The aim is to find the biaxial strain in the (001) plane that brings the volume per atom of NbW4Mo2 (Cm) to 16.51 Å³, within 0.02 Å³. We answer this with SevenNet-0 in SevenNet 0.13.0. The available settings are limited to -1.5, 0, +1.5 and +3 %.

We start at 0 % and obtain 16.40 Å³. So far the result is too low. From physics, stretching a crystal usually gives it more volume. This points to +1.5 %, and the run gives 16.52 Å³. The search therefore ends after two runs, since the result falls within the tolerance.